The question was at which biaxial strain in the (10-10) plane the density of Ta3AlC2 (P6_3/mmc) comes to 11.90 g/cm³, within 0.04 g/cm³. I answered it by calculations with PBE in the unnamed code. Runs are possible only at the following settings: -2.4, -1.2, 0, +1.2 and +2.4 %.

The calculation at 0 %, the first of the series, gave 12.30 g/cm³. With the result too high, I relied on the fact that stretching a crystal usually lowers its density. That points towards +1.2 %, which gave 12.09 g/cm³.

Drawing a straight line through the last two results, one arrives at about +2.3 %. The closest setting available is +2.4 %, and it gave 11.88 g/cm³. With this result the target is met within the tolerance, after three runs.